Finding the biaxial strain in the (10-10) plane at which NiAs (NiAs type) reaches the wanted mean nearest-neighbour distance

You want to know what biaxial strain in the (10-10) plane brings the mean nearest-neighbour distance of NiAs (NiAs type) to 2.4183 Å, give or take 0.0007 Å. I find out with r2SCAN in VASP. The available runs cover -1.5, 0, +1.5 and +3 %, with nothing in between.

The first result, at 0 %, is 2.4274 Å. The value so far is too high. Since stretching a crystal usually moves its atoms apart, I move to -1.5 %, which gives 2.4180 Å. It falls within the tolerance, which ends the search after two runs. Interpolating between the results, I estimate exactly 2.4183 Å at about -1.45 %.